The question here is at which strain along [001] under uniaxial stress the volume per atom of TeSe3 (P4/mmm) reaches 24.129 Å³, to within 0.020 Å³. We answer it with PET-OMAD-S calculations in UPET. The available settings are -0.8, 0, +0.8 and +1.6 %. Any answer therefore has to be one of these values.

We begin at +1.6 % and obtain 24.241 Å³. The result so far is too high. Since stretching a crystal usually gives it more volume, the next setting should lie on the side that corrects this, so we ran 0 %, which gave 24.023 Å³. Assuming the result changes linearly through the last two runs, the target lies at about +0.78 %. Using the nearest possible setting, +0.8 %, we obtain 24.128 Å³. The value is within the tolerance, which completes the search after three runs.